# Searching crystals that contain indium for a target mean nearest-neighbour distance

Calculations with MACE 0.3.16 at the MACE-MPA-0 level are applied to 8 crystals that contain indium, one at a time, to find a crystal whose mean nearest-neighbour distance is 2.943 Å within 0.030 Å.

The mean atomic mass of every candidate is already known and is listed in the following table.

```
candidate           mean atomic mass (u)
CaIn3 (Cu3Au type)                 96.13
Ga3InN4 (P-6m2)                    47.50
KIn2SbC (P4mm)                     80.50
Sc4AlInN6 (Pm)                     33.81
In2AgAu2 (P-3m1)                  146.29
In4BiSb3 (Pmm2)                   129.19
InAu2Sn2Sb (P-4m2)                144.66
Al2Ga2InAsP4 (Cm)                  50.70
```

Since earlier results for crystals that contain indium show that those with a higher mean atomic mass mostly have a larger mean nearest-neighbour distance, the mean atomic mass of each candidate offered a guide to where its mean nearest-neighbour distance would lie.

1. The first calculation, for Al2Ga2InAsP4, returns 2.406 Å.
2. Since the target is undershot, the next candidate is In4BiSb3, whose mean atomic mass is higher at 129.19 u, and it returns 2.872 Å.
3. The linear estimate points to a mean atomic mass of about 141.15 u, and among the crystals still available InAu2Sn2Sb, at 144.66 u, lies closest. It gives 2.934 Å.

As this result meets the target within the tolerance, this crystal is the one being looked for, and the search was complete after three runs.